For TaNb3W4Mo4 (Cm), the strain along [100] under uniaxial stress is sought at which the transverse strain equals -1.3 %, within 0.1 %. Calculations with SevenNet-0, carried out in SevenNet, provide the answer. Only the settings -3, -1.5, +1.5 and +3 % are accessible to calculation.

The initial run is made at -3 %. It gives 1.4 %. The value obtained so far is too high. Since a crystal that is stretched in one direction usually shrinks across it, the next run is made at -1.5 %, which gives 0.7 %. A straight line through the last two runs reaches the target at about +2.8 %. The nearest available setting is +3 %, which gives -1.2 %. The result is thus close enough to the target, and the search is complete after three runs.